**Share of Ge replaced by Si as a control parameter for the lattice parameter a of TiVGe2 (Pmm2)**

For TiVGe2 (Pmm2), the share of Ge replaced by Si is sought at which the lattice parameter a comes to 2.9197 Å, with a tolerance of 0.0050 Å. Each run is a PET-OMat-S calculation in UPET. Calculations are available only at 0, 25, 50, 75 and 100 %.

A first calculation at 25 % yields 2.9384 Å. This is too high, and a single run does not show which direction lowers it, so a second run is made at 50 %. It gives 2.9228 Å. With this result inside the tolerance, the search is complete.